The strain along [100] under uniaxial stress at which the mean nearest-neighbour distance of Ag4SbAs (P4mm) reaches 2.7887 Å, within 0.0002 Å, is sought by calculations with PET-OMat-S in UPET. The available settings are limited to -3, -1.5, 0, +1.5 and +3 %.

At 0 %, a value of 2.7845 Å is obtained in the first run. The value lies below the target. To establish the direction, a further run is made at −3 %, which gives 2.7888 Å. The result is close enough to 2.7887 Å, so the search is ended. In total, two runs were made.